Search over biaxial strain in the (0001) plane for a chosen minimum direct gap in W4Se7S (P3m1)

Question: at which biaxial strain in the (0001) plane does the minimum direct gap of W4Se7S (P3m1) reach 0.86 eV, within 0.01 eV? Answered by calculations with LDA in GPAW 26.7.0. The crystal structures were relaxed beforehand with rev-vdW-DF2. The calculations can be done at 0, +0.8, +1.6 and +2.4 % and at no other settings.

The first calculation, at 0 %, yields 1.04 eV. The starting setting was the end of the available range, and its value was too high. The search can move in one direction only. Next: +1.6 %, giving 0.86 eV. That meets the target 0.86 eV within tolerance. Search stopped after two runs.